The volume per atom of 11 crystals that contain boron is calculated one candidate at a time, with PBEsol in VASP, until one reaches 17.47 Å³ within 0.40 Å³.

For all candidates the mean atomic mass is known and listed below.

| candidate | structure | mean atomic mass (u) |
|---|---|---|
| AlGaInBAs4 | P1 | 65 |
| ZrB | rock salt | 51 |
| ZrNbB4 | P6/mmm | 38 |
| ScB2 | fluorite | 22 |
| GaBAs2 | Cm | 58 |
| BBi | NiAs type | 110 |
| TlB3P4 | Cmmm | 45 |
| LaB2N3 | P-3m1 | 34 |
| B2O | P-3m1 | 13 |
| Al8B4P9N3 | P1 | 24 |
| BP | NiAs type | 21 |

Among crystals that contain boron, those with a higher mean atomic mass have mostly had a larger volume per atom in earlier results, and the search uses this.

1. For BP, the first candidate, the volume per atom is 10.07 Å³.
2. The result lies below the target, so AlGaInBAs4 is tried next, as its mean atomic mass is higher (65 u). It gives 21.59 Å³.
3. Drawing a straight line through the two most recent results points to a mean atomic mass of roughly 49 u. Among the candidates left, ZrB lies closest, at 51 u, and its calculation returned 14.37 Å³.
4. The last two results, joined by a straight line, suggest a mean atomic mass of about 57 u. The nearest candidate still available is GaBAs2 at 58 u. It gives 17.69 Å³.

This is within the tolerance, and the search stops at this crystal after four runs.